Which of 11 crystals of space group P4/mmm has a band gap of 3.29 eV, within 0.20 eV? The band gap is calculated for one candidate at a time with HSE06@PBE in GPAW. The calculations use structures relaxed earlier with PBE. Each candidate's mean atomic mass, known in advance, is given below.

```
candidate   mean atomic mass (u)
BaPbO2                      94.1
SrCaZr2O6                   40.6
CsCaI2Cl                    92.4
Sr3Zr2HfO9                  51.2
BaSrF4                      50.2
BaMgF4                      39.6
K2PtCl4                     59.3
KTlI2                      124.3
BaCaO2                      52.4
BaCaF4                      42.2
ZrHfGe2O6                   51.1
```

Earlier results for crystals of space group P4/mmm show that those with a higher mean atomic mass mostly have a smaller band gap, which guides the choice of candidates.

Starting with BaCaO2, the result is 3.85 eV.

The value is too high. CsCaI2Cl is calculated next, because its mean atomic mass of 92.4 u is higher. The result is 4.97 eV.

The value for CsCaI2Cl runs against the expected trend, and mean atomic mass alone does not determine the outcome. To lower the result, KTlI2, with a higher mean atomic mass of 124.3 u, is calculated next: 3.27 eV.

This meets the target of 3.29 eV within the tolerance, so the crystal is the one looked for.